Which thickness of a film with (110) faces brings the density of states near the Fermi level of LiMgSn (half-Heusler) to 0.639 states/eV per atom, within 0.020 states/eV per atom, can be answered with LDA calculations in SIESTA, and that is what was done here. The crystal structures were relaxed beforehand with PBEsol. Only 4.5, 6.7, 9 and 11.2 Å are available as settings for the runs.

The search begins at 4.5 Å, which gives 0.777 states/eV per atom.

The first run used the setting at the very end of the range, and its result was too high, so the search continued with the settings on the only side left, beginning with 6.7 Å. It gave 0.635 states/eV per atom.

This is close enough to the target of 0.639 states/eV per atom, and the search ends after two runs.